**Which crystal fits? A target minimum direct gap among crystals that contain carbon**

Which of 9 crystals that contain carbon has a minimum direct gap of 5.83 eV, within 0.20 eV? We calculate the minimum direct gap for one candidate at a time. Each run uses HSE06@PBE in GPAW. These calculations start from structures relaxed with PBE. The following table gives the known mean atomic mass of every candidate.

```
candidate,structure,mean atomic mass (u)
Si3C5,P-43m,18.0
CO2,Fd-3m,14.7
SiSn2CO8,C2,33.8
NaYC2O6,C2,23.2
LuAlCdC2,P-4m2,67.7
Y2C2N4O,C2/c,30.4
HfSnC2,P3m1,80.3
Si5SnC6,P31m,27.6
CaCN2,R-3m,20.0
```

We know something about crystals that contain carbon from earlier results. When their mean atomic mass rises, their minimum direct gap mostly falls. So a candidate with a higher mean atomic mass likely has a smaller minimum direct gap.

We begin with HfSnC2, which gives 1.95 eV. The result is below the target. The next candidate should have a lower mean atomic mass. We take Y2C2N4O, whose mean atomic mass is 30.4 u. It gives 4.98 eV. The last two results give a linear estimate. The target should lie at a mean atomic mass of about 16.4 u. Among those left, Si3C5 is closest at 18.0 u. It yields 2.34 eV. Here the rule of thumb does not hold. The result for Si3C5 went the wrong way. The mean atomic mass is not the only thing that counts. We try further candidates. We are below the target. Next is CO2, with a lower mean atomic mass of 14.7 u. Its result is 5.89 eV. The result is close enough to the target. This crystal is the answer.